Among 9 crystals that contain germanium, which one has a formation energy of −0.6109 eV/atom to within 0.0400 eV/atom? I find out by calculating candidates one by one with MS1, in VASP. Earlier calculations give the following values of mean nearest-neighbour distance for the candidates.

```
candidate  structure  mean nearest-neighbour distance (Å)
MgGeAs2        I-42d                                2.492
Si3GeN4O2         P1                                1.679
Ge2N2O        Cmc2_1                                1.782
GeSnAs2        I-42d                                2.556
MgGeP2         I-42d                                2.386
MgGeN2         I-42d                                1.920
GePbP2         I-42d                                2.479
GePbAs2        I-42d                                2.573
SiGe3N4O2         P1                                1.729
```

For crystals that contain germanium, earlier results show that a higher formation energy mostly comes with a larger mean nearest-neighbour distance. This guides my choice among the candidates.

A first calculation, for GeSnAs2, gives a formation energy of 0.1726 eV/atom. That is too high, so I turn to a crystal with a smaller mean nearest-neighbour distance: MgGeN2, whose mean nearest-neighbour distance is 1.920 Å. It gives −0.6279 eV/atom. This crystal fits −0.6109 eV/atom, and it ends the search after two runs.